At what biaxial strain in the (001) plane is the maximum atomic spin moment of Al4Co2WMo (Pmm2) 0.95 μB, to within 0.01 μB? We find out with PBE calculations in VASP. Runs are possible only at -1, -0.5, 0, +0.5 and +1 %.

The first try uses 0 % and yields 0.99 μB.

This exceeds the target, but one result cannot say which way to move. A second run at +1 % gives 1.05 μB.

By a straight line through the two latest runs, the target falls at about -0.67 %. The closest setting, -0.5 %, yields 0.95 μB.

The result is close enough to the target of 0.95 μB. The search stops here.